**Which of the crystals of space group Cmmm reaches a target volume per atom**

The question is which of 9 crystals of space group Cmmm has a volume per atom of 19.4 Å³, to within 0.7 Å³. We answer it with PET-OMAD-S calculations in UPET 0.3.1, one candidate at a time.

The following table gives the mean atomic mass of each candidate, available before the search.

| candidate | mean atomic mass (u) |
|---|---|
| HfSiS4 | 55.8 |
| ScNbN2O | 36.4 |
| Ti3NbN4 | 36.6 |
| ScAlIn2N4 | 44.7 |
| TlSbI4 | 139.0 |
| TiSiS4 | 34.0 |
| Pb4TeSeS2 | 137.4 |
| AlIn | 70.9 |
| LaGa2Pd | 96.2 |

Among crystals of space group Cmmm, a higher mean atomic mass mostly goes with a larger volume per atom in earlier results. We use this trend to choose the next candidate.

For TlSbI4, the first candidate, we obtain a volume per atom of 44.7 Å³. Being above the target, this points to a crystal with a lower mean atomic mass, and Ti3NbN4, at 36.6 u, yields 9.6 Å³. The last two results place the target at a mean atomic mass of about 65.2 u on a straight line. Nearest among the remaining crystals is AlIn (70.9 u), which gave 21.5 Å³. A linear estimate from the last two points suggests a mean atomic mass near 64.8 u. The closest remaining candidate is HfSiS4, at 55.8 u, giving 19.2 Å³. This crystal meets the requirement, and no further candidates need checking.